At which thickness of a film with (11-20) faces does the surface energy of HfSiC2 (R3m) reach 1.66 J/m², within 0.02 J/m²? We answer this with calculations using PBEsol in Quantum ESPRESSO 7.5. Runs can be done at 4.9, 6.6, 8.2 and 9.8 Å, and at no other setting.

Starting at 6.6 Å, the calculation gives 1.72 J/m². The value is above the target. With only one run we cannot tell which way to move, so we try 9.8 Å. The result is 1.56 J/m². Since the target falls between the values at 6.6 Å and 9.8 Å, we try 8.2 Å, between these two settings. The result is 1.66 J/m². The result meets the target of 1.66 J/m² within the tolerance. The search stops here.

For reference, the runs described so far are given below in the order of calculation.

| thickness (Å) | surface energy (J/m²) |
|---|---|
| 6.6 | 1.72 |
| 9.8 | 1.56 |
| 8.2 | 1.66 |